# CdHgTeS (Pmm2): setting the density by biaxial strain in the (001) plane

The task is to find the biaxial strain in the (001) plane at which the density of CdHgTeS (Pmm2) reaches 6.50 g/cm³, within 0.01 g/cm³. We answer this with r2SCAN calculations in VASP. The settings we are able to run are -1, 0, +1 and +2 %, and no others.

We start at 0 % and get 6.46 g/cm³.
The result so far is too low. Since stretching a crystal usually lowers its density, the next run uses −1 %, which gives 6.50 g/cm³.
This value is close enough to the target, and we stop after two runs.